I looked for the biaxial strain in the (0001) plane that brings the band gap of ScInO3 (R-3) to 2.73 eV, within 0.01 eV, using PBEsol in CP2K and trying one setting after another. Runs are possible only at -1, -0.5, 0, +0.5 and +1 %, so that is the set of settings to choose from.

The first setting was 0 %, with a result of 2.79 eV.

This was above the target, but with only one run I could not tell which direction to take, so I tried +0.5 % next and got 2.76 eV.

On a straight line through the previous two points the target falls at about +1.00 %. Taking the nearest setting, +1 %, gave 2.73 eV.

Since this lies within the tolerance, the search was complete after three runs.

The runs I mentioned are gathered in the following table, in the same order as I ran them.

```
strain (%)  band gap (eV)
0                    2.79
0.5                  2.76
1                    2.73
```